Crystals that contain platinum: selection of a crystal with a given maximum atomic spin moment

A crystal with a maximum atomic spin moment of 2.76 μB, within a tolerance of 0.10 μB, is sought among 10 crystals that contain platinum. Calculations are performed one crystal at a time, with PBEsol in Quantum ESPRESSO.

The table below lists the density of states near the Fermi level of the candidates, as determined in earlier calculations.

```
candidate      structure  DOS within 0.2 eV of the Fermi level (states/eV per atom)
MnNi2Pt             Pmmm                                                      1.387
MnPtAs          P4_2/mmc                                                      0.428
ZnCo3PdPt3          P4mm                                                      0.997
Fe4CoNiPt2          Amm2                                                      0.970
Fe2Ni4PdPt          Pmmm                                                      0.757
Ni2PdPt             P2/m                                                      1.537
MnPtAs      half-Heusler                                                      0.271
CoPtW6            P4/mmm                                                      0.926
Fe2NiPt             P2/m                                                      0.828
Mn3Zn4Pt            Cmmm                                                      0.650
```

For crystals that contain platinum, earlier results indicate that the maximum atomic spin moment is mostly smaller where the density of states near the Fermi level is higher. The candidates are chosen on this basis.

The search begins with Fe2Ni4PdPt, giving 3.03 μB.

Since the value was above the target, Fe2NiPt was tried next, with a higher density of states near the Fermi level of 0.828 states/eV per atom. The result was 2.81 μB.

A suitable crystal has been found in Fe2NiPt, with 2.81 μB, after two runs in total.